Which of the crystals that contain tantalum meets a target elastic constant C11?

From a pool of 9 crystals that contain tantalum, one candidate at a time is calculated with PBEsol in GPAW, with the goal of finding an elastic constant C11 of 353 GPa to within 5 GPa. The mean nearest-neighbour distance of each candidate, known from earlier calculations, is listed below.

```
candidate  structure  mean nearest-neighbour distance (Å)
TaPbNO2       P4/mmm                                2.180
TaMoC2           P-6                                2.105
TaRh          P4/mmm                                2.775
TaS           I4_1md                                2.486
CaTaNO2       P4/mmm                                2.154
TaNbMo          P3m1                                2.754
TaSi2         I4/mmm                                2.670
Ta2Al3Ni    P6_3/mmc                                2.568
Ta2Al3Rh    P6_3/mmc                                2.611
```

Among crystals that contain tantalum, previous calculations show that a larger mean nearest-neighbour distance generally accompanies a lower elastic constant C11. The selection is informed by this correlation.

We begin with Ta2Al3Rh, for which the elastic constant C11 is 321 GPa. The result is below the target, so TaS, with a smaller mean nearest-neighbour distance of 2.486 Å, is calculated next and gives 355 GPa. The result agrees with 353 GPa within the tolerance, so this crystal is the one sought.